**Which of the single layers has the ionisation energy we need**

This search covers 11 single layers and looks for an ionisation energy of 5.977 eV within 0.100 eV, using PBE as implemented in CP2K 2026.2 for one candidate after another. The crystal structures were relaxed beforehand with PBEsol, not with the method used for these values.

From earlier calculations we already know the band gap of every candidate. Here they are:

```
candidate	band gap (eV)
Li3AlGa2S6	2.779
InCl3	3.985
ZrSe2	0.377
NbSeSI2	1.383
ZrHf3Se7S	0.493
GaSe	1.914
In4Se5S	0.472
Ga2In4TeSe5	1.185
SbCl3	2.801
MoTe2	1.206
BiCl3	3.393
```

Earlier results for single layers show that those with a larger band gap mostly have a higher ionisation energy. We use this to guide the choice among the candidates. We start with MoTe2, which gives 4.749 eV. Too low. The next candidate is SbCl3, with a larger band gap of 2.801 eV, and it gives 7.267 eV. The linear estimate says a band gap of about 1.984 eV. We pick GaSe, whose band gap of 1.914 eV is the closest available, and obtain 5.525 eV. Below target, so we go to Li3AlGa2S6, whose band gap is larger at 2.779 eV. Result: 7.013 eV. End of search, four runs in total. To reach 5.977 eV, the crystal would need a band gap between 1.914 eV and 2.779 eV, as both the results and the search rule indicate. None of the remaining untried candidates lies there. The closest value we obtained was 5.525 eV, for GaSe.